In this example we had 14 crystals that contain boron and wanted to find one with a band gap of 2.0 eV, within 0.1 eV. We calculated the band gap with HSE06 in VASP, one candidate at a time. Before these calculations, the crystal structures had been relaxed with PBEsol.

The mean atomic mass of each candidate was known beforehand and is listed below.

| candidate | structure | mean atomic mass (u) |
|---|---|---|
| AlBSb2 | P-4m2 | 70.33 |
| In3BP4 | P-43m | 59.90 |
| ScGaB2N4 | I-4 | 24.04 |
| Ca3BPO3 | P6_3/mmc | 26.25 |
| ScBN2 | P-4m2 | 20.95 |
| B2SbP | R3m | 43.59 |
| InBSbP | Pmm2 | 69.59 |
| BAs | wurtzite | 42.87 |
| Al2BAs3 | P3m1 | 48.26 |
| Cd3BN3 | P4/mmm | 55.72 |
| B2SbN | P3m1 | 39.35 |
| Na2AlBS4 | I-4 | 26.50 |
| Ga3BAs2N2 | Pm | 49.73 |
| AlBSbAs | P3m1 | 58.62 |

Our choice was guided by earlier results for crystals that contain boron. In those, a higher mean atomic mass had mostly come with a smaller band gap. The first candidate was AlBSb2, and its band gap came out as 0.6 eV. Too low. We moved to a crystal with a lower mean atomic mass and chose Cd3BN3, at 55.72 u. Its result was 0.0 eV. The calculation for Cd3BN3 moved away from the target. This went against the rule of thumb, so the mean atomic mass did not tell the whole story. The search continued. Since the value was too low, the next candidate needed a lower mean atomic mass. We took B2SbN (39.35 u), which gave 0.0 eV. The last value was too low, so we looked for a lower mean atomic mass. With 20.95 u, ScBN2 fit, and it gave 2.0 eV. Since this matched the target of 2.0 eV closely enough, we had found the crystal we wanted.